**Which of the crystals of two elements has the wanted band gap**

Among 9 crystals of two elements, one with a band gap of 0.6 eV is wanted. Results within 0.1 eV count as a match. The band gap comes from HSEsol calculations in VASP, done for one candidate after another. The atomic positions and cells were relaxed with PBE+D3(BJ) beforehand.

The mean atomic mass does not need to be calculated. The table lists it for every candidate.

```
candidate          mean atomic mass (u)
Sb2Se3 (Pnma)                      96.1
NiO2 (P-3m1)                       30.2
CuCl (I4_1/amd)                    49.5
HfTe2 (CdI2 type)                 144.6
HfSe2 (CdI2 type)                 112.1
ZrSe2 (CdI2 type)                  83.1
HfS2 (CdI2 type)                   80.9
Sb2Te3 (Pnma)                     125.3
HfF4 (P2/c)                        50.9
```

The choice of candidate follows earlier results. For crystals of two elements, the band gap mostly falls as the mean atomic mass rises.

I started with NiO2. The calculation gives 2.2 eV. The last result is above the target. So I looked for a higher mean atomic mass. HfF4 has a mean atomic mass of 50.9 u and gives 8.5 eV. With HfF4, the search moved in the wrong direction. This goes against the rule of thumb. Other things besides the mean atomic mass must matter. The next step follows. Since the value is too high, the search moves to a higher mean atomic mass. The next candidate is Sb2Te3, with 125.3 u. It gives 0.7 eV. The target of 0.6 eV is met within the tolerance. The search over crystals took three runs.